The question is at which biaxial strain in the (001) plane the density of GeO2 (C222_1) comes to 3.60 g/cm³, within 0.01 g/cm³. It is settled by PBEsol calculations run in VASP. Calculations are available at -2, -1, 0, +1 and +2 % and at no other settings.

Starting at 0 %: 3.55 g/cm³.

Next run: −2 %, chosen because the value is too low and stretching a crystal usually lowers its density. It gives 3.66 g/cm³.

By a straight line through the last two points, the target lies at about −0.9 %. The run at −1 %, the closest setting available, gives 3.60 g/cm³.

Close enough to 3.60 g/cm³, and the search stops here.

The runs, in the sequence they were carried out:

| strain (%) | density (g/cm³) |
|---|---|
| 0 | 3.55 |
| −2 | 3.66 |
| −1 | 3.60 |